Our target is a Fermi velocity of 3.035 ×10⁵ m/s, with a tolerance of 0.300 ×10⁵ m/s. The candidates are 9 crystals of three elements. We compute their Fermi velocities one by one with LDA in CP2K 2026.2. All crystal structures had been optimized with r2SCAN before the calculations.

The following table lists the mean atomic mass of each candidate, which is known beforehand.

| candidate | structure | mean atomic mass (u) |
|---|---|---|
| NaNiO2 | C2/m | 28.4 |
| Zr2CN | R-3m | 52.1 |
| NaMoO2 | R-3m | 37.7 |
| AlCuAg | Imm2 | 66.1 |
| GaCu2Ag | P4/mmm | 76.2 |
| TiAlAg2 | P4/mmm | 72.6 |
| Al2CoAg | Heusler | 55.2 |
| MoSiC | I4mm | 45.3 |
| ZrTiC2 | R-3m | 40.8 |

For crystals of three elements, earlier results link the mean atomic mass to the Fermi velocity. A higher mean atomic mass mostly comes with a higher Fermi velocity. The search follows this trend.

The search begins with GaCu2Ag, which gives 10.613 ×10⁵ m/s. The result exceeds the target. The next candidate should have a lower mean atomic mass. We take NaMoO2, whose mean atomic mass is 37.7 u, and obtain 6.336 ×10⁵ m/s. This is too high. So we choose a crystal with a lower mean atomic mass: NaNiO2, with 28.4 u. It gives 1.380 ×10⁵ m/s. Step one is to fix the range. By the search rule and the results so far, the mean atomic mass of the wanted crystal lies between 28.4 u and 37.7 u. Step two is to compare the untried candidates with this range. No candidate falls within it. The closest result stays with NaNiO2, at 1.380 ×10⁵ m/s.